### Finding a wanted volume per atom among crystals of space group P6/mmm

I have 13 crystals of space group P6/mmm to choose from and want one with a volume per atom of 18.630 Å³, within 0.400 Å³. The volume per atom is calculated with PET-OMat-S in UPET, candidate by candidate. I do not need to calculate the mean atomic mass. It is known for all candidates and listed here.

| candidate | mean atomic mass (u) |
|---|---|
| LuMn6Ge2Sn4 | 86.5 |
| GdNi2Si3 | 59.8 |
| FeSn | 87.3 |
| RbC8 | 20.2 |
| LaYGe4 | 86.4 |
| LaPd2 | 117.2 |
| WMoO6 | 47.0 |
| LaYCo6Sn4 | 88.0 |
| CoSn | 88.8 |
| CaPd5 | 95.4 |
| HfFe6Ge6 | 73.0 |
| FeSi | 42.0 |
| KAu5 | 170.7 |

Within crystals of space group P6/mmm, the earlier data show that a higher mean atomic mass usually means a larger volume per atom. This guides which crystal I look at next.

For LaYCo6Sn4, the first crystal I calculate, the result is 17.861 Å³. The value falls short of the target, so I move to CaPd5, whose mean atomic mass of 95.4 u is higher. The calculation gives 18.412 Å³. So this is the crystal the search was after, and I stop here.